Using r2SCAN in the unnamed code, I calculate the effective electron mass of 13 crystals of space group Cm that contain oxygen one at a time until one gives 0.60 mₑ within 0.05 mₑ. I list below the band gap of each candidate, as known from earlier calculations.

| candidate | band gap (eV) |
|---|---|
| Zn2AlAgS3O | 1.6 |
| LaScTa2O8 | 3.9 |
| Gd3GaO6 | 3.0 |
| Y2TiSiO7 | 4.8 |
| Ba2CuAgO3 | 1.9 |
| NbAl2SbO8 | 3.8 |
| LuY3O6 | 4.7 |
| AlIn3O6 | 1.8 |
| NbIn2SbO8 | 2.6 |
| Mg2SiGeSn2O10 | 2.8 |
| YAl2InO6 | 3.4 |
| ZnCd3Hg2O6 | 0.5 |
| NbGa2SbO8 | 3.3 |

For crystals of space group Cm that contain oxygen, a larger band gap has mostly gone with a larger effective electron mass in earlier results, and this guided my choice. I start with AlIn3O6, whose effective electron mass comes out at 0.23 mₑ. Too low, so next comes NbIn2SbO8 with a larger band gap of 2.6 eV, giving 0.38 mₑ. A linear estimate gives a band gap of about 3.8 eV. The nearest remaining candidate is NbAl2SbO8 with 3.8 eV, and its result is 0.63 mₑ. With this result, the search is complete. This is the crystal I was after.